**Steering Ba3Ti2SnO9 (P4/mmm) towards a target mean nearest-neighbour distance through the pressure**

Our target is a mean nearest-neighbour distance of 2.1717 Å for Ba3Ti2SnO9 (P4/mmm), within 0.0030 Å, and the setting to vary is the pressure. Each run is a MACE-MPA-0 calculation in MACE 0.3.16. The choice is limited, as the calculations can be carried out only at 0, 4, 8 and 16 GPa.

The first run, at 0 GPa, gives 2.1824 Å. Because pressure usually brings the atoms closer together, a value that is too high points towards 8 GPa. Running that setting yields 2.1509 Å. A linear estimate from the last two runs points to roughly 2.7 GPa, so the next run is at 4 GPa, the nearest available, giving 2.1658 Å. The search ends without a match. The target of 2.1717 Å lies between the results for 0 GPa and 4 GPa, which are neighbouring settings, but neither comes within the tolerance. The closer of the two is 4 GPa, at 2.1658 Å, and a straight line between the two results would reach the target at about 2.6 GPa.